Here we search for a band gap of 5.259 eV, within 0.200 eV, among 13 crystals of three elements. Candidates are calculated one at a time with HSE06+D3(BJ)-ATM in the unnamed plane-wave code. The crystal structures had been relaxed with PBEsol before these calculations. The following table gives the known mean atomic mass for each candidate.

```
candidate	mean atomic mass (u)
Mg3ZnO4 (Cmmm)	25
Cd5HgTe6 (P3m1)	127
LiBiS3 (R-3c)	62
Sc5AlN6 (P-6m2)	28
HfSiC2 (R3m)	58
TaGaN2 (P3m1)	70
Ga2InN3 (I-4m2)	49
Ga2InAs3 (I-4m2)	80
ZrSiO4 (I4_1/amd)	31
SnSiO4 (I4_1md)	35
GeSnO4 (Cmmm)	43
W2MoSi6 (C222)	70
GaIn3As4 (R3m)	89
```

Earlier results tell us something useful here: among crystals of three elements, the band gap is mostly smaller when the mean atomic mass is higher. The choice of candidates follows this trend.

We start with Ga2InN3. Its band gap is 1.821 eV.

The value is too low, so we choose Mg3ZnO4, which has a lower mean atomic mass of 25 u. The calculation gives 5.255 eV.

This lies within the tolerance of the target, so we have found our crystal.